The task is to find the biaxial strain in the (0001) plane that brings the minimum direct gap of InTe (P6_3/mmc) to 0.668 eV, within 0.030 eV. Calculations with PBEsol+D3 in GPAW 26.7.0 answer it. Before these calculations, PBE+D3(BJ) relaxes all crystal structures. We restrict the search to -3.6, -2.4, -1.2 and 0 %, since the setup allows runs at these settings only.

The first run, at 0 %, gives 0.231 eV. At the outermost setting the first run gives a value that is too low. The remaining candidates all lie on one side, and the next run, with −2.4 %, gives 0.654 eV. The value is close enough to 0.668 eV, so no further runs follow.